### Finding the pressure that gives Lu2YScO6 (R32) a target mean nearest-neighbour distance

Goal: a mean nearest-neighbour distance of 2.092 Å for Lu2YScO6 (R32), within 0.001 Å, by varying the pressure. All runs use PBE in CP2K. The available settings are 0, 3, 6 and 12 GPa. Runs at other settings are not possible.

At 3 GPa, the first calculation gives 2.084 Å. With the value too low, the search moves toward 0 GPa because pressure usually brings the atoms closer together. That run gives 2.092 Å. This is within the tolerance, so the search ends.